The task is to find, among 10 films that contain tellurium, a crystal with a minimum direct gap of 1.644 eV, within 0.050 eV. The minimum direct gap is computed for one candidate after another, using PBE in VASP. Earlier calculations give the mean nearest-neighbour distance of each candidate. The table below lists these values.

| candidate | crystal structure | film | mean nearest-neighbour distance (Å) |
|---|---|---|---|
| In2TeC(11-20) | R3m | 8.0 Å | 2.352 |
| Sr3Cd3Ge3Te8Se4(100) | – | 13 Å, Se at the surface | 2.705 |
| MgZn4Te5(11-20) | R3m | 8.8 Å | 2.645 |
| Hg5Te3Se2(100) | Imm2 | 4.6 Å | 2.691 |
| LaSbTe(100) | P4/nmm | 8.8 Å | 3.073 |
| Pb3TeSe2(100) | Immm | 4.5 Å | 2.895 |
| ZnHg2Te3(010) | Imm2 | 13.8 Å | 2.733 |
| SnPbTeS(100) | Pmmn | 8.7 Å | 2.760 |
| Zn5TeSeS3(100) | Imm2 | 8.0 Å | 2.359 |
| Sc2GeTe3Se(100) | Imm2 | 8.7 Å | 2.708 |

Earlier results give us a guide for films that contain tellurium. In them, the mean nearest-neighbour distance and the minimum direct gap mostly move in opposite directions. So a larger mean nearest-neighbour distance points to a smaller minimum direct gap.

We start with MgZn4Te5(11-20). The calculation gives 1.842 eV. Too high. Next comes ZnHg2Te3(010), with a larger mean nearest-neighbour distance of 2.733 Å. It yields 0.534 eV. The linear estimate gives a mean nearest-neighbour distance of 2.658 Å. The best match left is Hg5Te3Se2(100), at 2.691 Å. The calculation gives 1.200 eV. Consider the range that the search rule and the earlier results allow. The wanted mean nearest-neighbour distance lies between 2.645 Å and 2.691 Å. We check the untried candidates against this range. None of them falls inside it. The best result remains 1.842 eV, obtained for MgZn4Te5(11-20).